Let us ask at what strain along [100] under uniaxial stress the density of Sr2HfTiO6 (Amm2) equals 6.256 g/cm³, allowing a tolerance of 0.007 g/cm³. The answer comes from calculations with r2SCAN, made in VASP. For this question the available settings are -2.4, -1.2, 0, +1.2 and +2.4 %, and the answer must be drawn from among them.

A first calculation at -2.4 % yields 6.391 g/cm³.

It helps here to recall that stretching a crystal usually lowers its density. The value obtained so far is too high, so the next run uses -1.2 %, on the side this indicates, and yields 6.363 g/cm³.

By a linear estimate from the two latest runs the target lies at about +3.4 %, so the next run is made at +2.4 %, the nearest setting available. It gives 6.257 g/cm³.

With this result inside the tolerance, the search is complete. It took three runs.